# A target shear modulus among crystals that contain carbon

The aim here is to find, among 11 crystals that contain carbon, one with a shear modulus of 25.3 GPa to within 4.0 GPa. Each candidate is calculated in turn using PET-MAD-S 1.6 in UPET.

The formation energy of every candidate is already known from earlier calculations. The table below collects these values.

| candidate | formation energy (eV/atom) |
|---|---|
| Sc4CN3 (Pm-3m) | −1.74 |
| TaNbC2 (Imm2) | −0.33 |
| GePb2C (P3m1) | 0.98 |
| Si3CN4 (Pm) | −0.49 |
| ZrSi4C5 (Imm2) | −0.20 |
| ZrW2C3 (P-3m1) | −0.24 |
| SnC (zinc blende) | 0.73 |
| NbC (NiAs type) | −0.62 |
| SnC (P6_3mc) | 0.73 |
| Ge4C (I-4m2) | 0.41 |
| Ti3Ta3Al2C4 (P-3m1) | −0.83 |

For crystals that contain carbon, a higher formation energy has mostly gone along with a lower shear modulus in earlier results. That trend guides which candidate to try.

We begin with Ge4C, whose shear modulus comes out as 58.6 GPa.

Too high, so a higher formation energy is called for. The next choice is GePb2C, at 0.98 eV/atom, and it yields 23.3 GPa.

This is the crystal we were looking for, so the search stops here.